Task: search 13 crystals of space group R-3m for a volume per atom of 25.37 Å³ within 0.90 Å³, running CHGNet 0.3.0+D3(BJ) in the chgnet package for one candidate at a time.

Each candidate's mean atomic mass is available from the start:

\begin{tabular}{lr}
\hline
candidate & mean atomic mass (u) \\
\hline
KYS2 & 48 \\
Sr2NCl & 56 \\
Sb2Te3 & 125 \\
Bi2TeI & 168 \\
NiBr2 & 73 \\
InAlN2 & 42 \\
ScAlN2 & 25 \\
CsNaF2 & 48 \\
RbNaF2 & 37 \\
Bi2S3 & 103 \\
MgZnO2 & 30 \\
Ta2Mo2O11 & 49 \\
MnBi2Te2Se2 & 127 \\
\hline
\end{tabular}

Guide: in earlier results for crystals of space group R-3m, the volume per atom is mostly larger where the mean atomic mass is higher.

Calculating Sr2NCl first yields a volume per atom of 22.55 Å³. The result is below the target, so we move to a higher mean atomic mass and take NiBr2, at 73 u. Result: 21.94 Å³. The value for NiBr2 is further off than before, against the rule of thumb. Mean atomic mass is not all that matters, and the search continues. Since the value is too low, Bi2S3 follows, its mean atomic mass being higher at 103 u. It yields 25.16 Å³. Its value matches 25.37 Å³ within the tolerance, so this is the crystal looked for.